I sought the biaxial strain in the (0001) plane at which the static permittivity of ScInN2 (R-3m) reaches 46 within 1, using PBEsol calculations in the unnamed plane-wave code. Calculations can be carried out only at the following settings: -1.6, -0.8, 0, +0.8 and +1.6 %.

I started the search at 0 %, which gave 43. With the result below the target and no direction yet known, I tried -0.8 % next, which gave 40. From a linear estimate through the last two points, the target should lie at roughly +0.80 %. I chose +0.8 % as the nearest available setting, which gave 46. This is close enough to 46 to fall within the tolerance, so no further runs were needed.